We search 9 crystals of space group P3m1 for a band gap of 2.92 eV, within 0.10 eV. The calculations use AM05 in SIESTA. One candidate is done at a time.

Each candidate has a known formation energy from earlier work. The values are these:

```
candidate  formation energy (eV/atom)
GaBN2                         -0.6948
TiNbCN                        -0.9629
RbAu3PBr                      -0.2261
InBN2                         -0.0415
Si3SnO8                       -2.2143
Mg4SiGeO8                     -2.5086
MgCdO2                        -1.7547
AlBN2                         -1.1481
Ni2AgRh                        0.2337
```

Among crystals of space group P3m1, earlier results link the two properties. When the formation energy is higher, the band gap is mostly smaller. The choice follows this.

The search begins with Mg4SiGeO8, whose band gap is 3.74 eV.

The last result is too high. So a crystal with a higher formation energy is next: MgCdO2, with -1.7547 eV/atom. It gives 0.82 eV.

Linear estimate from the last two results: a formation energy of about -2.2969 eV/atom. The nearest remaining candidate is Si3SnO8 (-2.2143 eV/atom). Result: 2.90 eV.

The result is within the tolerance. The search ends with this crystal.